In this example, the question is which of 12 sheets that contain selenium has an electron affinity of 4.295 eV, within 0.050 eV. We calculate the electron affinity for one candidate at a time, using HSE06+D3(BJ) in VASP. These calculations start from structures that had already been relaxed with PBE+D3(BJ). From earlier calculations we already know the band gap of each candidate. The table lists them.

\begin{tabular}{lrr}
\hline
candidate & form & band gap (eV) \\
\hline
GaSe & single layer & 2.95 \\
Sb4Se3S3 & 2 layers & 1.48 \\
Sb2Te2Se & 2 layers & 0.60 \\
GeSn2Se6 & single layer & 1.00 \\
Sb2Se3 & 3 layers & 0.34 \\
SnSeS & 2 layers & 1.48 \\
Bi2Se2S & single layer & 1.55 \\
GeAsSe & 3 layers & 2.35 \\
GaInSe2 & 2 layers & 1.80 \\
As2Se3 & 3 layers & 0.75 \\
Al2SeS & single layer & 2.87 \\
InSe & 3 layers & 1.52 \\
\hline
\end{tabular}

Earlier results for sheets that contain selenium show that those with a larger band gap mostly have a smaller electron affinity. We can use this to guide the choice.

The first candidate is Al2SeS, and its electron affinity comes out as 3.736 eV.

Because the result is too low, we choose GeAsSe, whose band gap of 2.35 eV is smaller. Its result is 3.740 eV.

This is too low, so a crystal with a smaller band gap is taken next: Bi2Se2S, with 1.55 eV. It gives 4.864 eV.

From the last two results, a linear estimate points to a band gap of roughly 1.95 eV. We try GaInSe2, whose band gap of 1.80 eV is nearest, and obtain 4.272 eV.

This crystal matches the target, which ends the search after four runs.